The question is at which biaxial strain in the (010) plane the density of TiSi3O8 (C2/m) reaches 4.017 g/cm³, within 0.007 g/cm³. Calculations with rigid-ion Morse in LAMMPS 22 Jul 2025 answer it. The available runs are limited to 0, +0.75, +1.5 and +2.25 %.

The search starts at 0 %. This gives 4.067 g/cm³. The result so far is too high. Since stretching a crystal usually lowers its density, the next setting is +1.5 %. It gives 3.994 g/cm³.

A straight line through the last two runs reaches the target at about +1.03 %. The nearest setting available is +0.75 %. It gives 4.031 g/cm³. The best available setting is +0.75 %, with 4.031 g/cm³. It is not within the tolerance of the target, 4.017 g/cm³. The target falls between the results of the neighbouring settings +0.75 % and +1.5 %. Interpolating linearly between them gives about +1.03 %.

For reference, the runs are listed below in the order in which they were made.

| strain (%) | density (g/cm³) |
|---|---|
| 0 | 4.067 |
| 1.5 | 3.994 |
| 0.75 | 4.031 |